Which of 12 crystals that contain phosphorus has a band gap of 0.356 eV, within 0.070 eV? Candidates are run in turn with rSCAN in GPAW. All structures were first relaxed with PBEsol and then used as input. For guidance, the mean atomic mass of each candidate is known and tabulated here.

```
candidate          mean atomic mass (u)
In4As3P (P-43m)                    89.4
In2AsP (P-4m2)                     83.9
AlGa2As2P (Pm)                     57.9
Ga4SbAsP2 (Cm)                     67.2
AlGaInP3 (Imm2)                    50.7
GaIn3P4 (P-43m)                    67.3
In2AsP (R3m)                       83.9
Lu2BiP (R-3m)                     147.5
LuScBiP (P2/m)                    115.0
Al2Ga2SbAsP2 (Cm)                  56.5
Rb4ZnP2 (R-3m)                     67.0
Y2AsPO8 (I-4m2)                    34.3
```

The choice of candidates follows a trend seen earlier for crystals that contain phosphorus. Where the mean atomic mass is higher, the band gap is mostly smaller.

Y2AsPO8 is calculated first and gives 5.000 eV. Since the result is above target, Lu2BiP is chosen for its higher mean atomic mass of 147.5 u. It gives 0.000 eV. Too low. Moving to a lower mean atomic mass, LuScBiP (115.0 u) is calculated and yields 0.000 eV. The value falls short of the target. Next is In2AsP (P-4m2), which has a lower mean atomic mass (83.9 u). Result: 0.542 eV. Fitting a straight line to the last two results gives a mean atomic mass near 94.6 u. In4As3P, with 89.4 u, is closest among those left and returns 0.314 eV. That matches the target of 0.356 eV, so this crystal is the one sought. The search is complete after five runs.